The aim here is to find the biaxial strain in its plane at which GeS (single layer) attains a minimum direct gap of 2.08 eV, to within 0.01 eV. The answer comes from calculations with HSE06@PBE, run in GPAW 26.7.0. The atomic positions and cell shapes come from a prior relaxation at the PBEsol level. Within this study, a crystal can be computed at 0, +0.5, +1 and +1.5 % only.

An initial run is made at 0 %, and it gives 2.00 eV. The search began at the very edge of the available settings, and that first result fell short. The next step was therefore +1 %, and it produced 2.08 eV. This meets the target within the tolerance, and two runs were needed in all.